**Pressure needed for a given volume per atom in S (C2/m)**

The volume per atom of S (C2/m) is to be brought to 21.09 Å³, within 0.30 Å³, by varying the pressure. Each run is a rev-vdW-DF2 calculation in VASP. Only the settings 0, 2, 4 and 8 GPa are available for runs.

The first run, at 0 GPa, gives 23.35 Å³.

So far the value is too high, and pressure lowers the volume per atom. Hence the next run uses 2 GPa. Result: 21.12 Å³. This lies within the tolerance of the target, so no further run is needed. Total: two runs.